# Selection by minimum optical phonon frequency among crystals with the fluorite structure

Among 9 crystals with the fluorite structure, a crystal with a minimum optical phonon frequency of 236 cm⁻¹ is sought, within a tolerance of 4 cm⁻¹. Each candidate is calculated in turn, with PET-OMat-S in UPET. The candidates and their volume per atom, as obtained in earlier calculations, are as follows.

```
candidate	volume per atom (Å³)
NiGe2	15.6
CeO2	13.6
CaF2	14.0
BaF2	20.7
SrF2	16.8
NiMo2	15.8
LuN2	12.8
SiGe2	19.4
HfO2	10.9
```

Among crystals with the fluorite structure, a larger volume per atom has in earlier results mostly gone with a lower minimum optical phonon frequency, and the selection is made accordingly.

The search began with SrF2. Its minimum optical phonon frequency came out as 199 cm⁻¹.

Too low. Following the rule of thumb, CaF2 was chosen next for its smaller volume per atom of 14.0 Å³, and it gave 235 cm⁻¹.

This identifies the crystal in question, and no further candidates were examined.